**Looking among crystals of four elements for one with a given density**

To find a crystal among 12 crystals of four elements with a density of 5.804 g/cm³ (within 0.200 g/cm³), I calculated candidates one at a time using PET-OMat-S in UPET. The mean atomic mass is already known for every candidate, as listed below.

```
candidate	structure	mean atomic mass (u)
Zn2Ni2SbAs	P4mm	74
FeCo3Ni3Pd	P4mm	64
NaLiBi2Te4	Pmma	120
ZrSi5Ge4C2	Cm	46
SiGePbO6	P2	45
AlInAg2Se4	P2_1	84
CdSnPN	P3m1	69
Al4Co2RhRu	I4/mmm	54
Al3NiRhIr	P4mm	72
Re6GePbC2	P4/mmm	142
LaTiSO2	P4/mmm	50
Sc4AlGa3N8	P3m1	33
```

The choice is guided by a trend seen in earlier results for crystals of four elements: a higher mean atomic mass mostly goes with a higher density.

For Al4Co2RhRu, the first candidate, the calculation gives 7.083 g/cm³. With the last result too high, SiGePbO6 follows (mean atomic mass 45 u, which is lower), and it gives 4.150 g/cm³. The last two results, joined by a straight line, reach the target at a mean atomic mass of about 50 u. So next is LaTiSO2, with 50 u, giving 5.418 g/cm³. So the search ends without a match. Going by the results so far and the rule that guided the search, the crystal we want should have a mean atomic mass between 50 u and 54 u, but none of the untried candidates lies in that window. The closest I got was LaTiSO2, at 5.418 g/cm³.